Using CP2K with PBE+D3, we search for the share of Te replaced by Se that gives MgCdTe2 (I-42d) a mean nearest-neighbour distance of 2.812 Å, accepting any result within 0.010 Å of this value. The setup permits computations at 0, 25, 50 and 100 %, and no further settings are included in the series.

At 50 %, the starting point of the search, the result is 2.672 Å.

Since the value is too low and a single point cannot indicate which way to proceed, a second run at 0 % follows. It gives 2.806 Å. Since this falls inside the tolerance, the search ends, after two runs in total.